Here the task is to find which biaxial strain in the (0001) plane gives CuCl (wurtzite) a strain normal to the plane of -3.08 %, within 0.30 %, and PBEsol calculations in GPAW do the work. We're limited here, because the only settings available for a run are -3, -1.5, +1.5 and +3 %.

First we try +1.5 %. That gives -1.64 %. What we have so far is too high. Physics helps here: a crystal that is stretched in a plane usually gets thinner across it. Following that, the next setting is +3 %, and it gives -3.13 %. That is within the tolerance of the target, so the search stops here.